Finding the thickness of a film with (010) faces that gives NaHO (P2_1/m) the wanted electron affinity

Here we search for the thickness of a film with (010) faces at which the electron affinity of NaHO (P2_1/m) equals 1.107 eV to within 0.010 eV, using r2SCAN+D3(BJ) in VASP 6.6.1. The geometries come from an earlier relaxation with r2SCAN. The workflow supports runs at 5.1, 8.4, 11.8 and 15.2 Å and at no other settings.

The first run, at 8.4 Å, gives 1.179 eV. That is too high, and one run does not tell us which way to go, so we try a second run at 15.2 Å. It gives 1.083 eV.

The target lies between the results at 8.4 Å and 15.2 Å, so we try 11.8 Å, which lies between them. It gives 1.109 eV. With that, the result is within the tolerance and the search is done.